Finding the biaxial strain in its plane at which ZnH2O2 (single layer) reaches a target band gap

We determine at what biaxial strain in its plane the band gap of ZnH2O2 (single layer) comes to 3.041 eV within a tolerance of 0.008 eV. The calculations are carried out with r2SCAN in the unnamed plane-wave code. The setup permits computations at 0, +0.5, +1 and +2 %, and no further settings are included in the series.

Starting at 0 %, we obtain 2.959 eV.

With the first run placed at the outermost setting and its result below the target, every remaining candidate lies on one side. The next step is +0.5 %, and it gives 2.988 eV.

The linear estimate from the last two runs places the target at roughly +1.41 %, so the next run is made at +1 %, the nearest setting available. It gives 3.017 eV.

The last step went in the right direction but not far enough, so we continue further to +2 %, which gives 3.059 eV.

Since +1 % and +2 % are adjacent settings whose results bracket the target of 3.041 eV, and neither result falls within the tolerance, the search closes without success. The best available choice is +2 %, at 3.059 eV, and the straight line joining the two results meets the target at about +1.57 %.

For reference, all runs are summarized below in the order in which they were made.

```
strain (%)	band gap (eV)
0	2.959
0.5	2.988
1	3.017
2	3.059
```